Target volume per atom of SnSe (rock salt): determination of the biaxial strain in the (110) plane

The biaxial strain in the (110) plane is sought at which SnSe (rock salt) has a volume per atom of 28.01 Å³ within 0.08 Å³. Each run is an rSCAN calculation in VASP. The choice of setting is restricted to -2.4, -1.2, 0, +1.2 and +2.4 %.

First run: 0 %, with 27.12 Å³.

The value so far is too low. Since stretching a crystal usually gives it more volume, the next setting is +2.4 %, which gives 27.96 Å³.

The result is within the tolerance, so the search stops here, after two runs.